Calculations with MACE-MPA-0+D3(BJ) in MACE locate the strain along [100] under uniaxial stress at which the density of Ba3ZrTi2O9 (Cmmm) comes to 6.01 g/cm³, accepting a deviation of 0.01 g/cm³. We compute this quantity only at -3, -1.5, 0, +1.5 and +3 %.

The search begins at 0 %, which yields 6.04 g/cm³. So far the value is too high. The known trend that stretching a crystal usually lowers its density points toward +3 %, and the run there produces 5.95 g/cm³.

A straight line through the last two runs reaches the target at about +1.0 %. The nearest available setting, +1.5 %, gives 5.99 g/cm³. No setting meets the tolerance. The target of 6.01 g/cm³ lies between the results for the neighbouring settings 0 % and +1.5 %, but neither falls close enough. The closest is +1.5 %, with 5.99 g/cm³, and a straight line between the two results reaches the target at about +0.9 %.